Finding the biaxial strain in the (001) plane that gives Al3In3Sb5As (Pmm2) a desired volume per atom

To find out which biaxial strain in the (001) plane gives Al3In3Sb5As (Pmm2) a volume per atom of 30.941 Å³, within 0.030 Å³, we carry out a series of MACE-MPA-0+D3(BJ) calculations in MACE. Calculations are available only at the following settings: -1, 0, +1 and +2 %.

The search opens with a run at -1 %, which gives 30.312 Å³.

With the result too low, we can rely on a simple physical fact: stretching a crystal usually gives it more volume. The setting that this suggests next is 0 %, and it gives 30.533 Å³.

A straight line through the last two runs reaches the target at about +1.8 %. The nearest available setting is +2 %, which gives 30.923 Å³.

This is within the tolerance, so the search ends here after three runs.